Target: an ionisation energy of 5.095 eV for GaCuBr4 (single layer), within 0.009 eV. Setting varied: biaxial strain in its plane. Method: PBEsol in GPAW. Only the settings 0, +1, +2 and +4 % can be used here, so any value in between has to be judged from these runs.

Run 1 is at 0 % and yields 5.048 eV. Starting from an extreme setting, the first result was too low. Settings on that side are exhausted by definition, so we move inward to +1 %. The result there is 5.096 eV.

That result is close enough to the target, and the search ends. An interpolation between the runs places an exact 5.095 eV at about +0.98 %.